This search goes through 12 crystals that contain tantalum one at a time, calculating the minimum direct gap with LDA in GPAW, until one reaches 2.076 eV within 0.090 eV. The crystal structures had been relaxed beforehand with PBE+D3(BJ).

Each candidate's mean atomic mass is already on hand and is given in the table below.

```
candidate  structure  mean atomic mass (u)
TaSbBr8         P2/m                 94.19
TaBiBr8         P2/m                102.92
Ta2PtP3F3         Cm                 78.54
TaPBr8          P2/m                 85.12
TaBiC2           R3m                103.49
KYTaInO6        P4mm                 51.98
TaReMo2S8       Pmm2                 67.96
KYTaBiO6        P4mm                 61.39
TaNbH2O6          R3                 37.19
ScTaCl8           P2                 50.95
KYScTaO6        P4mm                 44.99
TaVSe5            Pm                 89.54
```

Among crystals that contain tantalum, a higher mean atomic mass has mostly gone with a smaller minimum direct gap in earlier results. The search uses this as a guide.

First up is KYTaBiO6, which gives 1.552 eV. The value falls short, so we pick ScTaCl8, with a lower mean atomic mass of 50.95 u. Result: 2.047 eV. This is the crystal we were looking for, so the search stops here.